Searching among crystals of space group R3m for a wanted minimum optical phonon frequency

Among 10 crystals of space group R3m, we look for one with a minimum optical phonon frequency of 98.18 cm⁻¹, to within 3.00 cm⁻¹. Calculations use PET-OMat-S in UPET, one candidate per run. Earlier calculations give the following values of bulk modulus for the candidates:

| candidate | bulk modulus (GPa) |
|---|---|
| B7Sb2As2P3 | 127.3 |
| MnFe2Co | 119.8 |
| Al4SbAs2P | 63.1 |
| Al3In4As4P3 | 60.3 |
| Zr3N2 | 164.6 |
| Al2Ga2InN5 | 162.1 |
| Mg4SnTeSe4 | 53.6 |
| Co2PtRuSi8 | 150.1 |
| Ga4InAs5 | 55.8 |
| MoSiC2 | 201.7 |

Among crystals of space group R3m, a higher bulk modulus has mostly gone with a higher minimum optical phonon frequency in earlier results, and this guides which candidate we try.

The calculation for Mg4SnTeSe4, our first candidate, gives a minimum optical phonon frequency of 47.52 cm⁻¹. That's too low, so next is a crystal with a higher bulk modulus: B7Sb2As2P3, at 127.3 GPa. It gives 66.24 cm⁻¹. The result is below the target, which points to a crystal with a higher bulk modulus. For Zr3N2, with a bulk modulus of 164.6 GPa, the value obtained is 96.10 cm⁻¹. The result is close enough to 98.18 cm⁻¹, so we have found the crystal we were after.